Using UPET with PET-OMat-S, we determine the strain along [001] under uniaxial stress at which the uniaxial stress of DyAs (rock salt) comes to -3.541 GPa, allowing a tolerance of 0.500 GPa. Runs are limited to -2.4, -1.2, +1.2 and +2.4 %, and no intermediate settings are available.

At -2.4 %, the starting point, the result is -4.876 GPa.

Physically, more stretching needs more tensile stress. As the value so far is too low, the next run was made with -1.2 %, which yields -2.266 GPa.

The settings -2.4 % and -1.2 % are neighbours, and their results bracket the target of -3.541 GPa. Neither result is within the tolerance, so no setting satisfies the search. The best available is -1.2 %, which gives -2.266 GPa, while a linear estimate places the target at about -1.8 %.